## Determination of the biaxial strain in the (001) plane at which YFeCu (Imma) attains a given density of states near the Fermi level

The question to be answered is at which biaxial strain in the (001) plane the density of states near the Fermi level of YFeCu (Imma) reaches 1.02 states/eV per atom, within 0.01 states/eV per atom. It is answered by calculations with PBE in VASP 6.6.1. It is assumed that runs are possible at -2, -1, 0, +1 and +2 % and at no other settings.

At 0 %, the calculation yields 1.16 states/eV per atom.

The value exceeds the target, but one run does not show which way to go. A further run at −2 % is made, and 1.02 states/eV per atom is obtained. This value is accepted, as it lies within the tolerance of the target.